Finding the biaxial strain in the (10-10) plane that gives AlN (P6_3/mmc) the right in-plane stress

The question is which biaxial strain in the (10-10) plane gives AlN (P6_3/mmc) an in-plane stress of 4.68 GPa, within a tolerance of 0.50 GPa. Each step is a calculation with r2SCAN, carried out in the unnamed code. Runs are available at -1.5, -0.75, +0.75 and +1.5 % and at no other settings.

A first calculation at −0.75 % yields −2.59 GPa. It is known that more stretching needs more tensile stress. Since the value found so far is too low, the search shifts accordingly to +0.75 %, where the result is 2.50 GPa. A straight line through the last two runs reaches the target at about +1.39 %. The nearest available setting is +1.5 %, which gives 4.89 GPa. This is within the tolerance of the target value, so no further runs are needed.